For ZnS (P6_3mc), we seek the strain along [11-20] under uniaxial stress that brings the volume per atom to 19.859 Å³, allowing a deviation of 0.010 Å³. The values come from LAMMPS 22 Jul 2025 calculations with Stillinger-Weber. Calculations are available at -2, -1, 0, +1 and +2 % and at no other settings.

We begin at 0 %, where the calculation yields 19.749 Å³. It is known that stretching a crystal usually gives it more volume. Given a value that is too low, the search turns to +2 %, where the result is 19.859 Å³. Here the result agrees with the target of 19.859 Å³ to within the tolerance, and the search closes after two runs.